Task: find the pressure at which the change in volume per atom of BiSbTe2O2 (Cmmm) reaches -4.2 %, within 0.3 %. Each run calculates the change in volume per atom with PBE in VASP. Calculations can be run at 1.5, 3, 4.5 and 6 GPa and at no other settings.

The search starts at 4.5 GPa with a result of -5.9 %. This is too low, and one run does not show which way to go, so a second run is made at 6 GPa. It gives -7.5 %. The linear estimate from the last two runs is about 2.9 GPa. The next run uses the nearest available setting, 3 GPa, and gives -4.2 %. With this result inside the tolerance, the search for -4.2 % is complete.